At which share of N replaced by C does the lattice parameter a of CaN2 (I4/mmm) reach 3.6430 Å within 0.0030 Å? Determined by calculations with PBE in VASP 6.6.1. Of all settings, only 0, 6.25, 10 and 25 % can be used for runs.

The first run, at 6.25 %, gives 3.6366 Å. Too low. One run does not show which way to go, so a second run at 25 %: 3.6899 Å. By a straight line through the last two runs, the target lies at about 8.5 %. Run at 10 %, the nearest available: 3.6439 Å. That matches 3.6430 Å within tolerance, and the search stops here, after three runs.